Among 12 crystals of space group P4/mmm, we search for one with a bulk modulus of 104 GPa within 8 GPa. Candidates are computed one by one using PBEsol in VASP 6.6.1. From earlier calculations, the mean nearest-neighbour distance of every candidate is already known and is given in the following table.

| candidate | mean nearest-neighbour distance (Å) |
|---|---|
| HfTiCO | 2.186 |
| NbCo2Ru | 2.600 |
| NbCu2Pt | 2.651 |
| ZnSnTe2 | 2.994 |
| CaSnSe2 | 2.959 |
| NbAlC2 | 2.178 |
| HgCdTe2 | 2.994 |
| SrTi2SnO6 | 2.109 |
| NaCdO2 | 2.243 |
| LaPbS2 | 2.928 |
| Li2HI | 2.657 |
| YScS2 | 2.663 |

Earlier results for crystals of space group P4/mmm indicate that those with a larger mean nearest-neighbour distance mostly have a lower bulk modulus, which is used to guide the search.

1. Starting with CaSnSe2 yields 54 GPa.
2. Since the value is too low, YScS2 is tried next, having a smaller mean nearest-neighbour distance of 2.663 Å. It yields 105 GPa.

This identifies the crystal sought, which concludes the search.